For Co4Pd3 (C2/m), the share of Pd replaced by Cu was sought at which the distance to the site's neighbours equals 2.658 Å, within 0.006 Å. The answer was obtained from EAM calculations in LAMMPS 22 Jul 2025. Only 0, 6.67, 11.11 and 16.67 % are available as settings for these runs.

A first run was made at 16.67 % and gave 2.636 Å. Since the first run already used an extreme setting and its value came out too low, the search could only continue in one direction. The next run was made at 11.11 %, which gave 2.638 Å.

The step brought the value closer, but not close enough, so 6.67 % was tried next, further in the same direction. It gave 2.640 Å. This moved toward the target but not far enough, and the next run was made further on, at 0 %. It gave 2.668 Å. The search ended without a suitable setting. The results for 0 % and 6.67 %, which are neighbours among the available settings, enclose the target of 2.658 Å, yet both lie outside the tolerance. 0 % comes closest, at 2.668 Å, and linear interpolation between the two gives about 2.4 % for the target.